Target: an in-plane stress of -4.3 GPa for ScAlO3 (R3c), within 0.8 GPa. Parameter: biaxial strain in the (0001) plane. Method: rigid-ion Morse in LAMMPS. Settings other than -1.6, -0.8, +0.8 and +1.6 % cannot be run.

The search starts at +0.8 %, with a result of 3.8 GPa. The last value is too high. Because more stretching needs more tensile stress, the search moves to -1.6 %. The result there is -8.1 GPa. The linear estimate is -0.83 %. The next run is therefore at -0.8 %, and it gives -4.0 GPa. The result is within the tolerance, so no further runs are needed. Total: three runs.

A complete list of the runs, in order of execution, follows.

| strain (%) | in-plane stress (GPa) |
|---|---|
| 0.8 | 3.8 |
| -1.6 | -8.1 |
| -0.8 | -4.0 |